## NaVO3 (C2/c): finding the biaxial strain in the (001) plane that gives a chosen volume per atom

The task is to find the biaxial strain in the (001) plane that gives NaVO3 (C2/c) a volume per atom of 14.588 Å³, to within 0.050 Å³. The volume per atom is calculated with PBE in VASP 6.6.1. Only the settings -2, -1, 0, +1 and +2 % can be computed.

A first calculation at 0 % gives 14.851 Å³. The current value is too high. Since stretching a crystal usually gives it more volume, the setting should move accordingly. The next run uses -1 %. Its value is 14.620 Å³. At -1 %, the value of 14.620 Å³ lies within the tolerance. The search ends after two runs.